Let us find the biaxial strain in the (001) plane at which AsTe (rock salt) reaches a volume per atom of 24.57 Å³, to within 0.04 Å³. We try settings one at a time, calculating each with GPAW 26.7.0 at the PBEsol level. Only the settings -1, -0.5, 0, +0.5 and +1 % are open to us, so we work with these.

We start at +1 %. The result is 25.28 Å³. The value so far is too high. Since stretching a crystal usually gives it more volume, the next setting should be 0 %. It gives 24.88 Å³. From the last two results, a straight line suggests about −0.77 %. So we try −1 %, the nearest available setting. The result is 24.50 Å³. With the target between the values at −1 % and 0 %, we choose −0.5 % next. This gives 24.68 Å³. The target of 24.57 Å³ lies between the results for −1 % and −0.5 %, which are neighbours among the available settings, but neither result is within the tolerance. The closest is −1 %, with 24.50 Å³. A straight line between the two results would reach the target at about −0.81 %.

To keep track of the steps, the following table gives each run in turn, starting with the first.

```
strain (%)	volume per atom (Å³)
1	25.28
0	24.88
-1	24.50
-0.5	24.68
```